For MgB2 (P6/mmm), we look for the biaxial strain in the (11-20) plane that gives an electron mean free path at 300 K of 20.61 nm, to within 0.10 nm. Each run is a PBEsol calculation in the unnamed plane-wave code. The choice is restricted to -2.4, -1.6, -0.8 and 0 %, since these are the only settings at which a run can be made.

We begin at 0 % and obtain 19.73 nm.

An extreme setting was used first, and it produced a value below what we want. The search can only go one way from there. The next run, with -1.6 %, gives 21.58 nm.

By a straight-line estimate from the two latest runs, we need about -0.76 %. The closest setting is -0.8 %, which gives 20.64 nm.

That is close enough to the target of 20.61 nm, so we stop.